We look for a crystal with a density of 13.3 g/cm³, allowing 0.3 g/cm³. There are 15 candidates, all crystals that contain germanium. The calculations use PBEsol in VASP, one candidate at a time.

For every candidate, the mean atomic mass is already available:

| candidate | structure | mean atomic mass (u) |
|---|---|---|
| HfGe4SnO8 | P2/m | 51 |
| GeSnSe2 | R-3m | 87 |
| Ta3NbGe4Bi2Sb2 | I4mm | 132 |
| SiGeSn2Se8 | P-1 | 81 |
| SiGeSn2O8 | P2/m | 39 |
| TiSiGe | C2/m | 50 |
| Al3Pt4Ge | R3 | 117 |
| Sc2Ge2Te3Se2 | Cm | 86 |
| Si3GeSnC3 | Cm | 39 |
| Pt4SiGe | P-6 | 147 |
| HfGeO4 | C2/m | 53 |
| Ge6TeSe2S3 | P2/m | 68 |
| Sc2GeSnO7 | Cm | 36 |
| Si3GeO8 | Immm | 24 |
| GeSnP2 | I-42d | 63 |

Earlier results for crystals that contain germanium help here. In these, the density is mostly higher when the mean atomic mass is higher.

Si3GeO8 is calculated first. Its density is 4.8 g/cm³. This is too low, so we need a higher mean atomic mass. Al3Pt4Ge has 117 u. Its result is 13.2 g/cm³. The result meets 13.3 g/cm³. This is the crystal we sought, found after two runs.